### Search for the thickness of a film with (110) faces at which BeCo (CsCl type) reaches a set mean nearest-neighbour distance

Aim: the thickness of a film with (110) faces that brings the mean nearest-neighbour distance of BeCo (CsCl type) to 2.242 Å, within 0.004 Å. Method: MACE-MPA-0 in MACE. My calculations are restricted to the settings 3.6, 7.3, 10.9 and 14.5 Å, so I cannot evaluate any value in between.

I begin with a run at 14.5 Å and obtain 2.226 Å. The first run, at the extreme end of the available settings, gave a result that was too low, so only the settings on one side of it remain. I continue with 7.3 Å, which gives 2.240 Å. This is close enough to 2.242 Å, so no further run is needed.